The task is to find which of 11 point defects in crystals that contain silicon has a substitution energy of 3.5 eV, within 0.1 eV. The substitution energy is computed with r2SCAN in GPAW 26.7.0, one candidate at a time.

The changes in volume per atom of the candidates, known from earlier calculations, are as follows:

```
candidate  crystal structure                      defect  change in volume (%)
W2MoSi6                 C222  Re-doped, cell of 36 atoms                 −0.13
SiGe7                 Pmn2_1  Al-doped, cell of 32 atoms                  0.68
Pd2Si           antifluorite  Au-doped, cell of 24 atoms                  1.08
Ba3Si4              P4_2/mnm  La-doped, cell of 28 atoms                 −2.89
Si3Ge2                    Cm  As-doped, cell of 30 atoms                  0.25
SiC                 wurtzite   P-doped, cell of 48 atoms                  2.40
Si5Ge2                  Imm2  As-doped, cell of 28 atoms                 −0.30
Ti2Si3C5                P3m1  Sc-doped, cell of 30 atoms                  1.36
Si4SnC5                 P3m1  Bi-doped, cell of 40 atoms                  1.32
ZrSiS                 P4/nmm  As-doped, cell of 24 atoms                  0.49
Si5Ge6Sn                  Pm   B-doped, cell of 24 atoms                 −3.46
```

In earlier results for point defects in crystals that contain silicon, candidates with a larger change in volume per atom mostly showed a higher substitution energy. That trend guides the selection here. We start with Bi-doped Si4SnC5. It gives 3.2 eV. That is below the target, so the next candidate should have a larger change in volume per atom: Sc-doped Ti2Si3C5, whose change in volume per atom is 1.36 %. It gives 1.5 eV. The result for Sc-doped Ti2Si3C5 moved away from the target, against the rule of thumb, so change in volume per atom is not all that counts. The search continues. To bring the value up toward the target, we try a larger change in volume per atom. P-doped SiC, at 2.40 %, gives 3.5 eV. This crystal meets the target of 3.5 eV within the tolerance, so it is the one we were looking for, found after three runs.